The question here is which of 10 films with (110) faces has a surface energy of 1.02 J/m², within 0.02 J/m². The surface energy is calculated with PET-OMat-S+D3(BJ) in UPET, one candidate at a time. The table below lists the mean nearest-neighbour distance of each candidate, taken from earlier calculations.

| candidate | crystal structure | film | mean nearest-neighbour distance (Å) |
|---|---|---|---|
| Rb2ICl(110) | P4/mmm | 5.8 Å | 3.406 |
| In2GeTe(110) | I-42d | 9.0 Å | 2.710 |
| InSb(110) | zinc blende | 14.1 Å | 2.834 |
| ZnGeP2(110) | I-42d | 7.8 Å | 2.309 |
| GaAlAs2(110) | I-42d | 10.0 Å | 2.446 |
| InAgSe2(110) | I-42d | 8.6 Å | 2.578 |
| BAs(110) | zinc blende | 5.1 Å | 2.036 |
| GaP(110) | zinc blende | 11.7 Å | 2.342 |
| InAs(110) | zinc blende | 4.3 Å | 2.617 |
| In2Ge2O7(110) | C2/m | 5.3 Å | 1.838 |

In earlier results for films with (110) faces, the surface energy was mostly lower when the mean nearest-neighbour distance was larger. The next candidate is chosen with this in mind.

Starting with BAs(110), we obtain 1.89 J/m².

The result lies above the target, so the search moves to a larger mean nearest-neighbour distance. InSb(110), at 2.834 Å, gives 0.53 J/m².

A linear estimate from the last two results points to a mean nearest-neighbour distance of about 2.546 Å. The closest candidate left is InAgSe2(110), at 2.578 Å. It gives 0.46 J/m².

Contrary to the rule of thumb, InAgSe2(110) takes us further from the target. The mean nearest-neighbour distance clearly does not decide everything, and we carry on. Since the value falls short of the target, ZnGeP2(110) was taken next because of its smaller mean nearest-neighbour distance of 2.309 Å. The result is 1.03 J/m².

So this is the crystal that was looked for, and no further candidates need to be checked.